The density of ZnGeB4 (Pmmm) should come to 5.550 g/cm³, within 0.020 g/cm³. I searched for the pressure that does this, using LDA in CP2K. Keep in mind that the settings are limited to 0, 3, 6 and 9 GPa.

I began with a run at 0 GPa. It came out at 5.438 g/cm³. So far the value is too low. Since pressure raises the density, the next setting should be 3 GPa. It gives 5.548 g/cm³. This lies within the tolerance of the target. The search took two runs.